The task is to find the biaxial strain in the (0001) plane at which WS2 (P6_3/mmc) has an in-plane stress of −4.0 GPa, within 0.7 GPa, using PBE+D3(BJ) calculations in GPAW. The calculations can only be run at a fixed set of settings: -2.4, -1.2, +1.2 and +2.4 %.

A first calculation is made at −2.4 %. It returns −8.0 GPa. It is well established that more stretching needs more tensile stress. Given that the current value is too low, +1.2 % is the natural next choice, and it yields 3.5 GPa. Drawing a straight line through the last two results points to roughly −1.1 %. The closest setting on offer, −1.2 %, yields −3.8 GPa. That is within the tolerance, so the search ends after three runs.